The target is a minimum direct gap of 2.577 eV for CdP2 (Pna2_1), within 0.006 eV. The setting to vary is the pressure. Each run uses HSE06 in VASP. We can run the calculation at 0, 1, 2, 3 and 4 GPa only.

We begin at 0 GPa and get 2.461 eV. The first run sat at an end of the range. Its value was too low. So only the settings on one side are left. We try 2 GPa next and get 2.514 eV. A straight line through the last two runs reaches the target at about 4.4 GPa. The nearest available setting is 4 GPa. It gives 2.574 eV. The result is close enough to 2.577 eV. The search ends after three runs.

The table below lists all runs in the order in which they were made.

| pressure (GPa) | minimum direct gap (eV) |
|---|---|
| 0 | 2.461 |
| 2 | 2.514 |
| 4 | 2.574 |